For MnNi3 (Cu3Au type), the strain along [111] under uniaxial stress that gives a volume per atom of 11.40 Å³, within 0.01 Å³, is sought with PBE calculations in VASP 6.6.1. The search is limited to runs at -2, -1, 0, +1 and +2 %.

Run one: 0 %, with 11.33 Å³.

The current value is too low. As stretching a crystal usually gives it more volume, the search steps to +2 % and obtains 11.48 Å³.

On a straight line through the last two points, the target lies at about +0.9 %. A run at the nearest setting, +1 %, gives 11.40 Å³.

The result lies within tolerance, and the search is complete after three runs.